For Al2Ga3N5 (R3m), we look for the biaxial strain in the (0001) plane that brings the band gap to 2.64 eV, within 0.01 eV. Each run uses r2SCAN+rVV10 in VASP. We take the crystal structures as relaxed beforehand with r2SCAN, and compute everything here on top of them. We can only run calculations at -0.75, 0, +0.75 and +1.5 %, so those are the settings we have to work with.

At 0 %, our first calculation gives 2.75 eV.
We're above the target, but with a single run we can't tell which direction helps. So we run at +0.75 % and get 2.70 eV.
If we draw a straight line through the last two points, it reaches the target near +1.65 %. We run the closest available setting, +1.5 %, and get 2.64 eV.
That falls inside the tolerance around the target, and we are done after three runs.